Goal: the strain along [100] under uniaxial stress at which Ti2Pt2SiGe (P-4m2) has a band gap of 1.412 eV, within 0.010 eV. Calculations with HSE06 in VASP 6.6.1. All structures had been relaxed with PBEsol before these calculations. The settings are limited to -3.6, -2.4, -1.2 and 0 %.

Start at 0 %, giving 1.663 eV.

With the first run at an end of the range and its value too high, only one direction is left. Running -1.2 % gives 1.610 eV.

Moving further the same way, to -3.6 %: 1.411 eV.

The target of 1.412 eV is met within tolerance, so the search stops here.

By interpolation between runs, 1.412 eV itself lies at about -3.59 %.

All runs above are tabulated here in order of execution.

\begin{tabular}{lr}
\hline
strain (\%) & band gap (eV) \\
\hline
0 & 1.663 \\
-1.2 & 1.610 \\
-3.6 & 1.411 \\
\hline
\end{tabular}